The question is at which strain along [001] under uniaxial stress the uniaxial stress of BaZr2PbO6 (Pmm2) reaches -3.5 GPa, within 0.3 GPa, and PBEsol calculations in Quantum ESPRESSO are used to find it. We can run the calculation at -1.6, -0.8, +0.8 and +1.6 % and at no other setting.

A first calculation at -0.8 % comes out at -1.6 GPa. Because more stretching needs more tensile stress, a result that is too high points toward -1.6 %. Running that setting gives -3.4 GPa. That is within the tolerance of the target, so the search stops here.